Target pressure for BeSe (zinc blende) and the biaxial strain in the plane normal to [001] that gets there

This search looks for the biaxial strain in the plane normal to [001] giving BeSe (zinc blende) a pressure of 0.6 GPa, with a tolerance of 0.2 GPa. Each run is an LDA calculation in the unnamed code. Runs can only be done at -3, -2.5, -2, -1, -0.5, +1, +1.5, +2, +2.5 and +3 %. Nothing in between is available.

Starting at +3 %, the result is -2.7 GPa. Current result too low. Physically, stretching a crystal lowers the pressure in it. That points towards +2.5 %, which returns -2.3 GPa.

Drawing a straight line through the last two points puts the target near -1.12 %. We run the nearest available setting, -1 %, and get 1.0 GPa. The last two runs, joined by a straight line, point to roughly -0.58 %. Running at -0.5 %, the nearest available, gives 0.5 GPa. That is within the tolerance of the target, so the search stops here after four runs.